I looked for the strain along [100] under uniaxial stress at which SrPt2As2 (P4/nmm) has a volume per atom of 20.51 Å³, within 0.01 Å³. The runs used PBE in VASP. We can only run it at -1.5, -0.75, 0, +0.75 and +1.5 %.

I started at 0 %. That gave 20.54 Å³. The value is too high. From physics, stretching a crystal usually gives it more volume. So the next run uses -1.5 %. The result is 20.47 Å³. A straight line through the last two runs reaches the target at about -0.64 %. The nearest available setting is -0.75 %. It gave 20.51 Å³. This lies within the tolerance of the target. The search took three runs.